Finding the biaxial strain in the (0001) plane that gives Mg4Te3Se (P3m1) the wanted density

At which biaxial strain in the (0001) plane does the density of Mg4Te3Se (P3m1) reach 3.542 g/cm³, within 0.005 g/cm³? I answer this question with PBE calculations in the unnamed code. The settings at which I am able to carry out runs are -0.75, 0, +0.75 and +1.5 %.

I start with a run at +1.5 % and obtain 3.513 g/cm³.

My result is too low at this point. Since stretching a crystal usually lowers its density, the next setting should be +0.75 %. It gives 3.542 g/cm³. This result lies within the tolerance of the target value, so no further run is needed.